Here the search is over 14 crystals of two elements for a volume per atom of 40.92 Å³, allowing 1.00 Å³. The calculations are done one at a time with PBE+D3 in SIESTA.

The table below lists the mean atomic mass of each candidate, which is known in advance.

\begin{tabular}{lrr}
\hline
candidate & structure & mean atomic mass (u) \\
\hline
ZnSe & zinc blende & 72 \\
SiO2 & P6\_222 & 20 \\
SnO2 & P4\_2/mnm & 50 \\
SiO2 & C2 & 20 \\
NaI & rock salt & 75 \\
BiI3 & R-3 & 147 \\
InN & wurtzite & 64 \\
SiS2 & P2\_1/c & 31 \\
SbI3 & R-3 & 126 \\
GaAs & wurtzite & 72 \\
AlP & wurtzite & 29 \\
SnO2 & rutile & 50 \\
MgSe & rock salt & 52 \\
GaS & R3m & 51 \\
\hline
\end{tabular}

Earlier results show that, for crystals of two elements, those with a higher mean atomic mass mostly have a larger volume per atom. The choice of candidates follows this.

1. The first candidate is SiO2 (P6_222), with a volume per atom of 13.87 Å³.
2. That is too low, so the next candidate should have a higher mean atomic mass: SbI3, with 126 u. It gives 40.25 Å³.

This crystal matches the target within tolerance, which ends the search.